Goal: find the pressure at which HgO (P3_121) has a band gap of 1.42 eV (±0.01 eV). All runs used PBEsol in the unnamed code. Runs are only available at -2, 0, 0.3, 0.7, 1.5 and 7.5 GPa.

At 0 GPa the result is 1.44 eV.
Too high, but one run can't show which way to move. A second run at 0.7 GPa: 1.38 eV.
Drawing a straight line through the last two results gives about 0.23 GPa. At 0.3 GPa, the closest setting, the result is 1.41 eV.
This is within the tolerance, and the search is done.